# Search among crystals of space group Fm-3m for a crystal with a set maximum zone-centre phonon frequency without LO shift

The question addressed is which of 15 crystals of space group Fm-3m has a maximum zone-centre phonon frequency without LO shift of 169.24 cm⁻¹, within 30.00 cm⁻¹. The maximum zone-centre phonon frequency without LO shift is calculated one candidate at a time with SevenNet-0 in SevenNet. For each candidate, the mean nearest-neighbour distance has been determined in earlier calculations. These values are collected in the table below.

| candidate | mean nearest-neighbour distance (Å) |
|---|---|
| Cs2LiLaBr6 | 3.0585 |
| Fe3Sn | 2.6132 |
| YSn3 | 3.2832 |
| TiGe2SnO6 | 2.1224 |
| K3PBr6 | 2.9018 |
| MnNi6Pt | 2.5442 |
| BaSrTa2O6 | 2.2217 |
| TaAlPb2O6 | 2.1261 |
| Ba2LiRuO6 | 2.1367 |
| CaTi2SnO6 | 2.1226 |
| SrNbRu2O6 | 2.1112 |
| Sr2InPO6 | 1.9936 |
| Ca2TiMnO6 | 2.0653 |
| ZrTiPb2O6 | 2.1734 |
| Sr6SnPbO2 | 2.8164 |

Among crystals of space group Fm-3m, a larger mean nearest-neighbour distance has mostly been found together with a lower maximum zone-centre phonon frequency without LO shift in earlier results. The choice of the next candidate is guided by this.

A first calculation was made for BaSrTa2O6, giving 750.92 cm⁻¹.

Since the result was too high, Cs2LiLaBr6 was chosen next for its larger mean nearest-neighbour distance of 3.0585 Å. A value of 164.77 cm⁻¹ was obtained.

Since this crystal meets the target, it is taken as the result of the search, which required two runs.